**A wanted band gap among crystals of space group Amm2 that contain nitrogen**

The question is which of 10 crystals of space group Amm2 that contain nitrogen comes within 0.200 eV of a band gap of 1.642 eV. Calculations with GLLB-SC in GPAW 26.7.0 check one candidate at a time. All structures were relaxed with rev-vdW-DF2 before these calculations.

The mean atomic mass of every candidate is already known:

| candidate | mean atomic mass (u) |
|---|---|
| HgPI2N | 100 |
| InB2N3 | 30 |
| ScB7N8 | 15 |
| InB7N8 | 19 |
| MoSiN2Cl4 | 37 |
| MoSiN2F4 | 29 |
| MoSiH4N2 | 20 |
| ScB2N3 | 18 |
| AlBN2 | 16 |
| AlB2N3 | 15 |

Earlier results for crystals of space group Amm2 that contain nitrogen show a trend: as the mean atomic mass grows, the band gap mostly falls. This trend steers the choice of the next candidate.

The first calculation treats AlBN2 and yields 5.380 eV. The value is too high. Next comes HgPI2N, with a higher mean atomic mass of 100 u, and it gives 1.772 eV. This is the crystal sought. The search takes two runs in all.